A crystal with a wanted minimum optical phonon frequency among crystals of four elements

Among 12 crystals of four elements, we search for one with a minimum optical phonon frequency of 47 cm⁻¹ within 4 cm⁻¹, calculating each candidate separately with PET-OMat-S in UPET 0.3.1. Here are the candidates together with their bulk modulus, taken from earlier calculations.

| candidate | structure | bulk modulus (GPa) |
|---|---|---|
| Mg2Cd2TeSe3 | Cm | 41.55 |
| Ti2VCN2 | Immm | 274.32 |
| Ga3InBSb5 | R3m | 47.30 |
| VCr2WN2 | P4mm | 295.91 |
| Zn2CdCuO4 | P3m1 | 114.45 |
| TiCoNiSi6 | I4mm | 138.19 |
| Zr2Nb3C2N3 | R3m | 253.89 |
| Ta2MnCrW2 | C2/m | 232.53 |
| Ti2TaAl2W3 | C2 | 176.77 |
| AlGaBN3 | P3m1 | 212.78 |
| YScAlN3 | Cm | 160.22 |
| HfSi2Ge2C | Imm2 | 92.73 |

Since earlier results for crystals of four elements show that a higher bulk modulus mostly comes with a higher minimum optical phonon frequency, the bulk modulus serves as a guide.

A first calculation on Ga3InBSb5 returns 28 cm⁻¹.

As the value falls short of the target, the next candidate should have a higher bulk modulus. This is HfSi2Ge2C, at 92.73 GPa, which gives 51 cm⁻¹.

Since this crystal meets the target, the search is complete after two runs.